The effective electron mass of crystals of space group P3m1: looking for a target value

The question in this section is which of 12 crystals of space group P3m1 has an effective electron mass of 0.26 mₑ, to within 0.02 mₑ. The effective electron mass was calculated one candidate at a time with PBE in SIESTA. The following table shows the minimum direct gap of each candidate, which was obtained in earlier calculations.

```
candidate      minimum direct gap (eV)
Si5GeC6                            3.1
YScInN3                            2.0
AlGa2B3N6                          2.8
YGaO3                              1.1
ZnCd3Se4                           0.7
Cs3BiSbBr9                         2.3
BaSrCaMgSi2O8                      4.8
YScAlN3                            1.5
SiSn3O8                            1.5
Zn5Cd3S8                           1.4
Mg5PbSe6                           1.9
SiC3O8                             2.0
```

Previous results indicate that, for crystals of space group P3m1, those with a larger minimum direct gap tend to have a larger effective electron mass as well. I used this to select the candidates.

The search started with SiC3O8, giving an effective electron mass of 0.75 mₑ. As this is too high, a crystal with a smaller minimum direct gap was needed, and ZnCd3Se4, at 0.7 eV, gives 0.07 mₑ. The last two results give a linear estimate of about 1.1 eV for the minimum direct gap. Among those left, YGaO3 comes nearest at 1.1 eV, and its result is 0.25 mₑ. As this falls within the tolerance, this crystal is the one sought, and no further crystals were examined.